Screening crystals that contain arsenic by shear modulus

Among 13 crystals that contain arsenic, we looked for one with a shear modulus of 21.82 GPa, allowing 3.00 GPa, and evaluated the candidates one by one with MACE-MPA-0 in MACE 0.3.16. The table below lists the volume per atom of each candidate, as known from earlier calculations.

| candidate | structure | volume per atom (Å³) |
|---|---|---|
| Zn4AsPH2O10 | P1 | 11.9 |
| Al5SbAs4 | I-4m2 | 24.5 |
| In4SbAsN2 | P3m1 | 23.5 |
| Al3SbAsP | Imm2 | 24.2 |
| AlTlAsP | P3m1 | 25.5 |
| MgHgGe2As4 | I-4 | 26.1 |
| Al2SbAs | Pmn2_1 | 26.3 |
| BaNi2AsP | I4mm | 19.3 |
| Tl3AsSe2S | Cm | 31.2 |
| B3AsPN | Cm | 10.6 |
| B5AsP2N2 | Cm | 9.8 |
| CsNdNi4As4 | C2/m | 19.7 |
| BiSbAs2O10 | P-1 | 14.7 |

Since crystals that contain arsenic with a larger volume per atom have mostly shown a lower shear modulus in earlier results, the candidates are chosen with this in mind.

We started with BiSbAs2O10, which gives 28.78 GPa. Since the result is too high, we chose BaNi2AsP, whose volume per atom is larger at 19.3 Å³, and obtained 31.67 GPa. The outcome for BaNi2AsP runs against the rule of thumb, showing that the volume per atom does not account for everything. The search continued. Since the result is too high, we chose CsNdNi4As4, whose volume per atom is larger at 19.7 Å³, and obtained 20.17 GPa. The target, 21.82 GPa, is thus matched within the tolerance, and the search ends with this crystal after three runs.